### Setting the pressure for a target maximum zone-centre phonon frequency without LO shift in BN (Fmm2)

Calculations with GFN1-xTB in tblite 0.8.0 are used to find the pressure at which the maximum zone-centre phonon frequency without LO shift of BN (Fmm2) comes to 1265.9 cm⁻¹, within 1.0 cm⁻¹. The available runs cover 0, 1, 2, 3 and 4 GPa and nothing in between.

The first run, at 0 GPa, gives 1255.1 cm⁻¹.

With the first run at an extreme setting already falling short, the search can move in one direction only. It continues with 1 GPa and obtains 1260.5 cm⁻¹.

Treating the change between the last two runs as linear, we expect the target near 2.0 GPa. The run at 2 GPa, the nearest available, gives 1265.5 cm⁻¹.

This lies close enough to the target to end the search.